The question for Ga5Sb3As2 (R3m) is at which strain along [0001] under uniaxial stress its transverse strain reaches −0.470 %, within 0.060 %. We answer it with PBE calculations in VASP. The available settings are -3, -1.5, +1.5 and +3 %, and any answer must come from this list.

A first run at −3 % yields 0.633 %. Our current value was too high. Physics helps here: a crystal that is stretched in one direction usually shrinks across it. That fixes the side of the next setting, +1.5 %, and the run there gave −0.263 %.

Taking a straight line through the last two runs, we expect the target near +2.5 %. The run at +3 %, the nearest setting available, gives −0.495 %. That result falls inside the tolerance, and the search ends after three runs.

All runs mentioned above appear in the table below, in the same order in which they were made.

```
strain (%)  transverse strain (%)
−3                          0.633
1.5                        −0.263
3                          −0.495
```